To find the share of As replaced by P at which the lattice parameter a of Al2SbAs (P3m1) comes to 4.10 Å (within 0.01 Å), I did a series of MACE-MPA-0 calculations with MACE. Runs are possible at 0, 33.3, 66.7 and 100 % and at no setting in between.

Starting at 33.3 %, the calculation gave 4.16 Å.

Since the value was too high and a single run gives no direction, I tried 100 % next and got 4.10 Å. Since that falls inside the tolerance, no further runs were needed. In total it took two runs.